The task is to find, among 11 crystals with the rock-salt structure, a crystal with a longitudinal speed of sound of 4.38 km/s, give or take 0.20 km/s. Calculations with rev-vdW-DF2, carried out in VASP 6.6.1, are made for one candidate after another. The table below lists, for each candidate, the volume per atom obtained in earlier calculations.

| candidate | volume per atom (Å³) |
|---|---|
| ZnO | 10.0 |
| CO | 7.8 |
| ScN | 11.3 |
| SnSe | 27.4 |
| TiN | 9.5 |
| GeSe | 22.4 |
| GeS | 19.8 |
| InN | 12.8 |
| MgS | 17.6 |
| SnS | 24.5 |
| HfN | 11.5 |

Since earlier results for crystals with the rock-salt structure show that a larger volume per atom mostly goes with a lower longitudinal speed of sound, the volume per atom of each candidate serves as a guide in choosing which one to try.

1. Our first calculation is for TiN, and it returns a longitudinal speed of sound of 10.05 km/s.
2. Since the value lies above the target, we turn to a crystal with a larger volume per atom, namely SnS with 24.5 Å³, and obtain 4.44 km/s.

This is within the tolerance around the target of 4.38 km/s, so the crystal sought has been found.